Target: a band gap of 0.9 eV, within 0.1 eV, from a pool of 9 crystals that contain aluminium. Each run covers one candidate, using PBEsol in FLEUR MaX-R8.1. Structural relaxation was done separately, with PBE. Known values of mean atomic mass for all candidates:

| candidate | mean atomic mass (u) |
|---|---|
| SrTiAl2O6 (I-42m) | 29 |
| Li2AlPd (F-43m) | 37 |
| NbAl (WC type) | 60 |
| AlCu2Ru (R-3m) | 64 |
| Al3InAsP3 (Pmm2) | 45 |
| YAlO3 (R32) | 33 |
| Al2SbAs (P3m1) | 63 |
| Ba2TaAlO6 (P4/mmm) | 58 |
| CaAl2In2 (Imm2) | 65 |

Earlier results for crystals that contain aluminium show that those with a higher mean atomic mass mostly have a smaller band gap. This guides the choice of candidates. A first run on YAlO3 yields 4.0 eV. With the result too high, we turn to CaAl2In2, which has a higher mean atomic mass (65 u). Result: 0.0 eV. A straight line through the last two results puts the target at a mean atomic mass of about 58 u. Of the candidates left, Ba2TaAlO6 comes nearest with 58 u, and it gives 0.9 eV. That matches the target of 0.9 eV, and the search among crystals stops here.